Which share of In replaced by Ga gives AlIn3P4 (I-42m) the density I want

At which share of In replaced by Ga does the density of AlIn3P4 (I-42m) reach 4.11 g/cm³, within 0.02 g/cm³? I answered this with SevenNet-l3i5 calculations in SevenNet. The only settings available for runs are 0, 16.7, 66.7, 83.3 and 100 %.

The first run, at 100 %, gives 3.59 g/cm³. The next run uses 83.3 % and gives 3.70 g/cm³. I chose it because the first run, made at the extreme setting, gave a result that was too low, so only settings on one side were left. A straight line through the last two runs reaches the target at about 21 %. The nearest setting available is 16.7 %, which gives 4.04 g/cm³. From a linear estimate over the last two runs, the target should be near 3 %. The nearest setting I can use is 0 %: 4.10 g/cm³. That is close enough to 4.11 g/cm³, so I ended the search here.

For reference, I have collected all of these runs below in the order I ran them.

\begin{tabular}{lr}
\hline
share replaced (\%) & density (g/cm³) \\
\hline
100 & 3.59 \\
83.3 & 3.70 \\
16.7 & 4.04 \\
0 & 4.10 \\
\hline
\end{tabular}